The question here is the biaxial strain in the (010) plane at which the minimum direct gap of MgCd5S6 (Cm) comes to 1.246 eV, within 0.005 eV. It is answered by calculations with PBEsol in VASP. Calculations can be done at -3.6, -2.4, -1.2 and 0 % and at no other setting.

At 0 %, the first run gives 1.339 eV. A value that is too high at the outermost setting leaves a single direction open. The search therefore continues with -1.2 % and obtains 1.325 eV. The direction was right, but the step was too short. A run further on, at -2.4 %, gives 1.295 eV. By a linear estimate from the last two runs, the target lies at about -4.4 %. The next run is at -3.6 %, the nearest available setting, and gives 1.247 eV. The result lies close enough to 1.246 eV, so the search stops after four runs.